Target: a minimum direct gap of 0.45 eV, within 0.10 eV, among 15 crystals that contain germanium. Candidates were calculated one by one with G0W0@PBE in VASP. Relaxation of the structures had been done with PBEsol ahead of these runs. The table lists the known mean atomic mass of every candidate.

\begin{tabular}{lrr}
\hline
candidate & structure & mean atomic mass (u) \\
\hline
HfGe3O8 & P-42m & 43.70 \\
Si7Ge & I-42m & 33.65 \\
Si9Ge & Imm2 & 32.54 \\
NaYGe2O6 & P4/mmm & 35.31 \\
SiGe3 & Pmn2\_1 & 61.49 \\
Ge2Bi2Te5 & Cm & 133.47 \\
Si3Ge & Pmn2\_1 & 39.22 \\
Si2Ge3Sn & I-4m2 & 65.46 \\
Si3GeO8 & Pmmm & 23.74 \\
Hf3GeO8 & P-4m2 & 61.34 \\
Ge2TeS & R3m & 76.23 \\
Si3Ge & P-6m2 & 39.22 \\
GeSiC2 & P-4m2 & 31.18 \\
RuGe & zinc blende & 86.85 \\
GeSnSeS3 & P1 & 61.08 \\
\hline
\end{tabular}

The choice is guided by earlier results for crystals that contain germanium: in these, a higher mean atomic mass usually comes with a smaller minimum direct gap.

The first candidate is Si3GeO8, with a minimum direct gap of 6.64 eV.

The value is too high, so the next candidate, RuGe, has a higher mean atomic mass (86.85 u). It yields 0.55 eV.

This crystal matches the target of 0.45 eV, and the search stops.